### Searching among crystals that contain zirconium for a chosen shear modulus

Among 10 crystals that contain zirconium, we look for one whose shear modulus is 28.8 GPa, to within 4.0 GPa. Each candidate is calculated separately with PET-OMAD-S, using UPET 0.3.1. Earlier calculations provide the formation energy of every candidate, which we collect here.

| candidate | structure | formation energy (eV/atom) |
|---|---|---|
| SrZrAl2Ge2 | Imm2 | −0.37 |
| Zr2Al3Ga3 | I-4m2 | −0.53 |
| ZrNb2RuSi4 | Pm | −0.68 |
| Zr2NbCN2 | P3m1 | −1.49 |
| ZrAl3 | Cu3Au type | −0.47 |
| ZrTiN | Cmmm | −1.45 |
| Zr2HfC2N | P3m1 | −1.35 |
| Sc3ZrRu4 | Im-3m | −0.58 |
| Zr6Al5Ga | C2/m | −0.48 |
| CaZrIr4 | Pmma | −0.55 |

For crystals that contain zirconium, earlier results suggest a simple trend: the formation energy and the shear modulus tend to move in opposite directions, so a higher formation energy mostly means a lower shear modulus. We let this trend guide the search.

For Zr6Al5Ga, the first crystal we calculate, the shear modulus is 50.9 GPa. Since the value is too high, the next candidate should have a higher formation energy. We take SrZrAl2Ge2, with −0.37 eV/atom, which gives 29.9 GPa. The result lies within the tolerance, which makes this the crystal sought. No further candidates need to be checked.